Screening crystals that contain lithium by density

Which of 12 crystals that contain lithium has a density of 4.109 g/cm³, within 0.100 g/cm³? To find out, I calculated the density of the candidates one at a time with MACE-MPA-0 in MACE.

For all candidates the mean atomic mass was already available, as follows:

| candidate | structure | mean atomic mass (u) |
|---|---|---|
| Li2TaVO6 | P4/m | 34 |
| Li4TaV2BiO12 | R3 | 36 |
| Li2TaNbO6 | P4/mmm | 38 |
| Li2TiCoO4 | Cm | 23 |
| LiTi2S4 | spinel | 33 |
| Li4VSbO6 | C2 | 25 |
| LiIn2Cu3 | P-6m2 | 71 |
| CsLiTaNbO6 | R3m | 51 |
| Li2ZrF6 | P-31m | 24 |
| LiTaO3 | R3c | 47 |
| Li6AgBiO6 | R-3m | 32 |
| BaLi4Se2I2 | P4/mmm | 64 |

The search was guided by a trend seen in earlier results for crystals that contain lithium, namely that a higher mean atomic mass mostly comes with a higher density. The search began with Li4TaV2BiO12, which gave 5.577 g/cm³. To bring the value down, the next crystal needed a lower mean atomic mass. I took Li2TiCoO4, with 23 u, and the result was 4.157 g/cm³. The search can stop here, as this crystal matches the target value, 4.109 g/cm³.